# Searching crystals of space group P-4m2 for a target lattice parameter a

The goal is to find, among 10 crystals of space group P-4m2, one with a lattice parameter a of 3.447 Å ± 0.040 Å. Each candidate is calculated with PBE+D3(BJ) in the unnamed code. The candidates and their known mean atomic masses are listed here.

```
candidate,mean atomic mass (u)
GaAlN2,31
CdCl2,61
HfSn3S8,66
SiSnS4,46
GaInN2,53
SiPbS4,61
Bi2SBr2O,104
Bi2SI2O,120
ZrTiSe4,76
ScGaN2,36
```

Among crystals of space group P-4m2, a higher mean atomic mass has mostly gone with a larger lattice parameter a in earlier results. The search uses this to pick candidates.

For GaAlN2, the first candidate, the calculated lattice parameter a is 3.147 Å. Below the target, so the search turns to a higher mean atomic mass. SiSnS4, at 46 u, yields 3.534 Å. The last two results, on a straight line, reach the target at a mean atomic mass of about 43 u. We take ScGaN2 (36 u), the nearest remaining, and get 3.320 Å. The search ends here without a match. The results so far and the search rule put the wanted crystal at a mean atomic mass between 36 u and 46 u, but none of the untried candidates falls in that range. The closest result was that of SiSnS4, at 3.534 Å.